**Finding the biaxial strain in the (100) plane at which Al3InP4 (Amm2) reaches a chosen density**

For Al3InP4 (Amm2), the task is to find the biaxial strain in the (100) plane at which the density comes to 2.98 g/cm³, give or take 0.01 g/cm³. The runs were done with PBEsol in GPAW 26.7.0. Since the calculations can only be done at -2, -1, 0, +1 and +2 %, the question really comes down to which of these settings gets closest.

Starting at 0 %, the value is 3.07 g/cm³. The current result is too high, and stretching a crystal usually lowers its density. Putting those two together, the next setting to try was +1 %. It gave 3.03 g/cm³. If the value changed linearly, the target would be reached near +2.2 %. So the next run is at +2 %, the nearest setting available, giving 2.99 g/cm³. That is close enough to 2.98 g/cm³, so no further runs were needed.